The biaxial strain in the plane normal to [111] at which MgO (rock salt) reaches a target energy above the undeformed crystal

We sought the biaxial strain in the plane normal to [111] at which the energy above the undeformed crystal of MgO (rock salt) reaches 7.0 meV/atom, within 0.7 meV/atom, using r2SCAN calculations in the unnamed plane-wave code. The calculations are limited to +0.42, +0.83, +1.25, +1.67, +2.08 and +2.5 %.

The starting point was +0.83 %, which gave 1.6 meV/atom. So far the result is too low. It is known that the energy rises as the crystal is deformed further. The search therefore moves to +1.67 %. There the value is 6.5 meV/atom. This lies within the tolerance of the target value. No further runs are needed.